For InAs (zinc blende), we search for the biaxial strain in the (001) plane that gives a mean nearest-neighbour distance of 2.5978 Å, within 0.0020 Å, using PBEsol as implemented in GPAW. We compute this quantity only at -4.5, -3, -1.5 and 0 %.

A first calculation at -3 % gives 2.6095 Å. Because stretching a crystal usually moves its atoms apart and the present value is too high, we choose -4.5 % as the next setting. It gives 2.5987 Å. This result lies within the tolerance, and the search ends.